For SnH5CI3N2 (Amm2), the strain along [001] under uniaxial stress that gives a volume per atom of 22.426 Å³, within 0.030 Å³, is sought here with PBE in VASP 6.6.1. The accessible settings are limited to -2.4, -1.2, 0, +1.2 and +2.4 %, and no intermediate values can be run.

The search starts at 0 %, which gives 22.309 Å³. It is known that stretching a crystal usually gives it more volume. With the current value too low, the search moves to +2.4 %, and the run returns 22.576 Å³. Next, a linear estimate through the last two runs gives about +1.1 %, so the run is made at +1.2 %, the nearest available. It gives 22.428 Å³. This is within the tolerance of the target, and the search ends.